The target is a density of states near the Fermi level of 0.273 states/eV per atom, with a tolerance of 0.040 states/eV per atom. We compute candidates from 8 crystals of space group P-62m one after the other, using PBE in ABINIT 10.8.3. Before these calculations, we relax the crystal structures with PBEsol.

The candidates and their known mean atomic mass are:

\begin{tabular}{lr}
\hline
candidate & mean atomic mass (u) \\
\hline
Sc6NiTe2 & 65 \\
Sc6CoTe2 & 65 \\
HfRuB & 97 \\
HfFeB & 82 \\
HfMnB & 81 \\
Sc6FeSb2 & 63 \\
Sc6VTe2 & 64 \\
HfCoB & 83 \\
\hline
\end{tabular}

Among crystals of space group P-62m, a higher mean atomic mass has mostly gone together with a lower density of states near the Fermi level in earlier results, and the search makes use of this.

1. We start with Sc6VTe2. The calculation gives 0.727 states/eV per atom.
2. Since the result is too high, we go to a higher mean atomic mass: HfFeB, at 82 u, gives 0.450 states/eV per atom.
3. The last two results define a line that meets the target at a mean atomic mass of roughly 94 u. We choose HfRuB, with 97 u, and get 0.248 states/eV per atom.

With its value inside the tolerance around the target of 0.273 states/eV per atom, this crystal completes the search after three runs.